Search for a target formation energy among crystals of three elements

This search aims to identify, among 11 crystals of three elements, one whose formation energy equals -2.657 eV/atom within 0.100 eV/atom. The formation energy of each candidate is computed individually with PBE+U in VASP 6.6.1.

Earlier calculations provide the volume per atom for every candidate. These values are given in the following table.

```
candidate,structure,volume per atom (Å³)
Gd3Al2Ni6,Im-3m,16.4
LaMn2O4,C2/c,13.2
Mn2Ag14O9,P3,16.4
EuIn6Ni3,Pmmn,20.6
GdMnP,P-62m,18.1
BaCrF5,P2_12_12_1,15.2
Eu4CoSn,F-43m,31.8
Eu4HfAl15,R-3m,20.1
GdFe6Sn6,P6/mmm,17.7
Gd2AsP5,C2/m,19.9
In2CoF8,P2_1/c,14.0
```

Among crystals of three elements, earlier results indicate that a larger volume per atom mostly goes with a higher formation energy. The search uses this as a guide.

1. The first crystal taken up is Eu4CoSn, and its formation energy is found to be -0.103 eV/atom.
2. Because the result lies above the target, the choice falls on a crystal with a smaller volume per atom, namely EuIn6Ni3 (20.6 Å³). The calculated value is -0.259 eV/atom.
3. This is above the target, so a crystal with a smaller volume per atom is taken next. The choice is LaMn2O4, whose volume per atom is 13.2 Å³, and it gives -2.638 eV/atom.

The crystal thus meets the target of -2.657 eV/atom, and the search concludes.